### Adjusting biaxial strain in the (001) plane to reach a target in-plane stress for TiMo (Cmmm)

Search over biaxial strain in the (001) plane for TiMo (Cmmm): the in-plane stress should come to -1.70 GPa within 0.30 GPa. Calculations: PBE, Quantum ESPRESSO 7.5. The available settings are -1.5, -0.75, +0.75 and +1.5 %, and no runs can be made at other values.

First run at +0.75 %: 1.70 GPa. The value so far is too high. Since more stretching needs more tensile stress, the next setting is -0.75 %, which gives -1.69 GPa. This meets the target within the tolerance, and no further runs are needed.